# Tuning the lattice parameter c of ZnAlAsSe (R3m) by share of As replaced by Sb

The question is: what share of As replaced by Sb brings the lattice parameter c of ZnAlAsSe (R3m) to 20.16 Å, to within 0.03 Å? The calculations use vdW-DF3-opt2 in Quantum ESPRESSO. Only the following settings can be used in a run: 0, 33.3, 66.7 and 100 %.

Starting at 0 %, the calculation gives 19.69 Å. The result of the first run, made at the edge of the range of settings, was below the target. This leaves settings on one side only. Of these, 33.3 % is run next, with the result 19.91 Å. A straight line through the last two runs reaches the target at about 71 %. The nearest available setting is 66.7 %, and it gives 20.15 Å. The value is close enough to the target of 20.16 Å, so no further run is needed.